For Nb3W4Mo (Cmm2), the aim is a volume per atom of 17.1 Å³, within 0.1 Å³, by adjusting the biaxial strain in the (001) plane. Each run is calculated with PBE in VASP. No settings other than -2, -1, 0, +1 and +2 % were accessible to the calculations.

The first run, at 0 %, gives 16.8 Å³. Since stretching a crystal usually gives it more volume and the present value is too low, +2 % is the natural next setting. It yields 17.1 Å³. The search thus ends after two runs, the target of 17.1 Å³ being met within the tolerance.